**Finding a crystal with a target volume per atom among crystals of three elements**

Here the search runs over crystals, not settings: 9 crystals of three elements, each calculated in turn with PBE+D3(BJ) in VASP 6.6.1, until one has a volume per atom of 10.5 Å³ within 0.3 Å³.

This table lists the known mean atomic mass of each candidate.

```
candidate  structure  mean atomic mass (u)
TaNb3S8          R3m                  59.7
B5SbN6           R32                  21.7
Pt4Se5S3        P3m1                 105.9
ScBiO3          Pmm2                  60.4
SiPbC2        P6_3mc                  64.8
HfTeS          P-3m1                 112.7
SiCO4           Cmmm                  17.3
InB5P6          Amm2                  29.6
VSbF8           C2/m                  32.5
```

Among crystals of three elements, a higher mean atomic mass mostly goes with a larger volume per atom, according to earlier results. This helps us choose.

Starting with TaNb3S8, we get a volume per atom of 18.6 Å³. The result is above the target, so we move to a lower mean atomic mass. The crystal SiCO4, at 17.3 u, gives 7.7 Å³. Draw a straight line through the last two results: it reaches the target at a mean atomic mass of about 28.2 u. Among those left, InB5P6 with 29.6 u is nearest. Its result is 16.8 Å³. The last two results give a linear estimate of about 21.1 u for the mean atomic mass. Of the remaining crystals, B5SbN6, at 21.7 u, is nearest, and it gives 10.4 Å³. So this is the crystal we wanted, found after four runs.